Screening crystals of three elements by transverse speed of sound

Which of 12 crystals of three elements has a transverse speed of sound of 3.6 km/s, within 0.1 km/s? To find out, I calculated the transverse speed of sound with PBE in the unnamed plane-wave code for one candidate after another.

Each candidate is listed below with its mean atomic mass, known in advance.

\begin{tabular}{lr}
\hline
candidate & mean atomic mass (u) \\
\hline
RbKBr2 (P4/mmm) & 71 \\
In3Sb2As (I-4m2) & 110 \\
GaInAs2 (R3m) & 84 \\
AlIn3Sb4 (Cm) & 107 \\
Li2MnF6 (P4\_2/mnm) & 20 \\
CrCo2Si (Heusler) & 49 \\
Ti6AgAu (Fm-3m) & 74 \\
AlGa3Sb4 (P-4m2) & 90 \\
In2CO (P3m1) & 64 \\
CdCo6Ge6 (P6/mmm) & 69 \\
MgCoO3 (R-3) & 26 \\
In2SbAs (R3m) & 107 \\
\hline
\end{tabular}

Among crystals of three elements, the earlier calculations mostly pair a higher mean atomic mass with a lower transverse speed of sound. I applied this rule only to crystals of three elements when choosing the next candidate.

First I calculated AlIn3Sb4 and got 2.0 km/s. The result was below the target, so the next run was CrCo2Si, with its lower mean atomic mass of 49 u. It gave 3.6 km/s. This crystal is the one I was looking for, so the search ends here.